Which of the crystals that contain platinum meets a set bulk modulus

The target was a bulk modulus of 68 GPa, within 3 GPa, among 13 crystals that contain platinum. Calculations used MACE-MPA-0 in MACE, one candidate at a time.

Values of volume per atom for all candidates were available from earlier calculations and are tabulated below.

```
candidate     structure  volume per atom (Å³)
Ti5Ni4Pt4Ge3         Pm                 14.62
V3Zn8Pt          P4/mmm                 14.29
Al3NiPtRh          Amm2                 13.46
MnFePdPt           Pmmm                 14.40
SmNiPtSi2          I4mm                 16.74
In2Cd3Pt3          Pmm2                 18.88
Ni2PdPt3Si3        Amm2                 13.81
Cu2PtRh            P3m1                 13.72
CoNiPdPt           P2/m                 13.59
PdPt3Te8            R-3                 25.16
PdPt3Si4           Amm2                 14.36
Al8Cu2PtRu         C222                 15.44
Fe4Ni3Pt           Cmmm                 12.12
```

The search drew on earlier results for crystals that contain platinum, in which a larger volume per atom mostly coincided with a lower bulk modulus.

The first candidate was PdPt3Si4, with a calculated bulk modulus of 181 GPa. Above target, so the search moved to a larger volume per atom: PdPt3Te8 (25.16 Å³) gave 70 GPa. With this result inside the tolerance, the crystal was identified and no further candidates were examined. The search used two runs.